The question here is at which biaxial strain in the (11-20) plane the minimum direct gap of HfSi2N4 (R3m) reaches 3.42 eV, to within 0.01 eV. We answer it with HSE06@PBE calculations in GPAW. Before these calculations, all structures had been relaxed using PBEsol. Any answer must be taken from the settings that can actually be run, which are -3, -2, -1 and 0 %.

The search begins with a run at 0 %, giving 3.68 eV. The first setting tried sits at the edge of the range, and the result was too high. Only settings on one side are left to try. -2 % comes next and yields 3.56 eV.

The last step went the right way but not far enough, so the next run is at -3 %, further on. It gives 3.42 eV. That is close enough to the target of 3.42 eV, and the search stops after three runs.

Summary of runs, earliest first:

| strain (%) | minimum direct gap (eV) |
|---|---|
| 0 | 3.68 |
| -2 | 3.56 |
| -3 | 3.42 |